The question considered here is which of 12 crystals of three elements reaches an elastic constant C11 of 319.9 GPa to within 10.0 GPa. Calculations in MACE 0.3.16 with MACE-MPA-0 address it, candidate by candidate.

Values of the mean nearest-neighbour distance, obtained in earlier calculations, are available for all candidates and are given below.

| candidate | structure | mean nearest-neighbour distance (Å) |
|---|---|---|
| MgCo2O3 | P3m1 | 1.9964 |
| Al3Ni2Cu | P4mm | 2.4669 |
| TaV6N7 | R-3 | 1.9814 |
| Hf2ZnPt | P4mm | 2.7979 |
| LaCu3S3 | R-3 | 2.4298 |
| Nb6SiAs | Pm-3 | 2.6161 |
| Na6SiSe | P-6m2 | 2.9406 |
| Mn2Ni9Pt | P4/mmm | 2.5319 |
| NiIrSi4 | P4/mmm | 2.3895 |
| RbAu3Se2 | P-3m1 | 2.7016 |
| Fe3NiN | Pm-3m | 2.0292 |
| Mg2MnIn | Heusler | 2.9609 |

Earlier results for crystals of three elements show that those with a larger mean nearest-neighbour distance mostly have a lower elastic constant C11. This tendency guides the choice of candidates here.

The first candidate is MgCo2O3, with an elastic constant C11 of 217.4 GPa.

Since the result falls short of the target, the next candidate is chosen with a smaller mean nearest-neighbour distance. This is TaV6N7, with a mean nearest-neighbour distance of 1.9814 Å, and its calculation yields 314.5 GPa.

The deviation from the target lies within the tolerance. This crystal is accordingly the one sought, found after two runs.